The problem is to find which of 13 crystals of space group P3m1 has a mean nearest-neighbour distance of 2.41 Å, within 0.03 Å. The mean nearest-neighbour distance is calculated with r2SCAN in VASP 6.6.1, for one candidate at a time.

For all candidates, the mean atomic mass is known in advance. The values are as follows.

| candidate | mean atomic mass (u) |
|---|---|
| Al2InBP4 | 37.94 |
| Ti2WSiC4 | 44.46 |
| V3Re7 | 145.63 |
| CaGaSnH | 57.38 |
| InCuAg2 | 98.53 |
| ZrHfTiSe6 | 87.93 |
| BaTiS3 | 56.28 |
| Si3Ge5 | 55.93 |
| InBSbN | 65.35 |
| Mg4Hg2TeSe5 | 85.07 |
| Si2GeSn | 61.88 |
| Hf2AlCu | 111.88 |
| CoNi2Mo2Si4 | 53.40 |

Earlier results for crystals of space group P3m1 show that those with a higher mean atomic mass mostly have a larger mean nearest-neighbour distance as well. This guides the choice of the next candidate.

The first candidate is Mg4Hg2TeSe5. Its mean nearest-neighbour distance comes out as 2.62 Å. This is too high, so a crystal with a lower mean atomic mass is taken next: Si2GeSn, with a mean atomic mass of 61.88 u. It gives 2.45 Å. A linear estimate from the last two results places the target near a mean atomic mass of 56.42 u. The closest remaining candidate is BaTiS3, with 56.28 u. It yields 2.59 Å. The rule of thumb fails for BaTiS3, whose result lies further from the target. Other factors besides the mean atomic mass must play a part. We continue the search. As the result is too high, we proceed to Al2InBP4, whose mean atomic mass of 37.94 u is lower. The calculation gives 2.25 Å. The last two results suggest, on a straight line, a mean atomic mass of about 46.57 u. We therefore calculate Ti2WSiC4, whose mean atomic mass of 44.46 u is the closest remaining, and obtain 1.96 Å. For Ti2WSiC4, the value moved away from the target rather than toward it. The mean atomic mass is therefore not the only factor, and the search goes on. Since the value is too low, the next candidate should have a higher mean atomic mass. We choose Si3Ge5 (55.93 u), which gives 2.40 Å. The result matches the target of 2.41 Å within the tolerance, so this is the crystal we were looking for.